Selecting among crystals of space group Pmmm by their bulk moduli

This search targets a bulk modulus of 243.7 GPa (within 3.0 GPa) among 13 crystals of space group Pmmm. I calculate candidates one by one with SevenNet-0 in SevenNet.

Earlier calculations give the volume per atom for each candidate, as summarised below.

\begin{tabular}{lr}
\hline
candidate & volume per atom (Å³) \\
\hline
Co2PdPt & 13.48 \\
Ni2PdPt & 13.34 \\
Cu2AuPd6Sn3 & 16.34 \\
Na3InO2 & 17.82 \\
NiAgPd4Sn2 & 16.39 \\
BaSrTiNbO6 & 13.39 \\
BaSrZrNbO6 & 14.54 \\
HfSi2GeO8 & 9.66 \\
Co2NiPd & 12.15 \\
Fe3Co3Pb2C2 & 12.05 \\
Fe2CoNi4Pd & 11.71 \\
BaSrHfNbO6 & 14.26 \\
ZrHfSiGeO8 & 11.12 \\
\hline
\end{tabular}

Since earlier results for crystals of space group Pmmm mostly pair a larger volume per atom with a lower bulk modulus, I use the volume per atom to pick which candidate to try. A first calculation for Fe3Co3Pb2C2 yields 141.1 GPa. The result falls short of the target. I therefore choose HfSi2GeO8, whose volume per atom is smaller at 9.66 Å³, and obtain 243.5 GPa. This crystal is the one sought, as its value is close enough to 243.7 GPa to meet the tolerance.